The task is to find the share of S replaced by Te giving CdS (wurtzite) a lattice parameter c of 7.39 Å, to within 0.04 Å. Runs are done with PBEsol in VASP. Runs are possible only at 0, 33.3, 50, 83.3 and 100 %.

The first result, at 100 %, is 7.52 Å. Since the first run, at an extreme setting, came out too high, settings on only one side are left. Next: 83.3 %, giving 7.38 Å. This is close enough to the target, and the search ends after two runs. An interpolation between the runs gives about 84.5 % for exactly 7.39 Å.